At which pressure does the shortest interatomic distance of CdGa2Se4 (I-4) come to 2.411 Å, within a tolerance of 0.003 Å? This is established through calculations with PBEsol using the unnamed code. Results can be obtained at 0, 0.9, 2.1, 4.5 and 9 GPa, and at no other settings.

At 0 GPa, the first run produces a value of 2.422 Å. It is known that pressure usually brings the atoms closer together. As the value at this stage is too high, the search proceeds to 2.1 GPa, which gives 2.402 Å.

Drawing a straight line through the two most recent runs gives an estimate of about 1.16 GPa. Of the available settings, 0.9 GPa lies nearest, and the run there gives 2.413 Å. This agrees with the target within the tolerance, so no further calculation is required.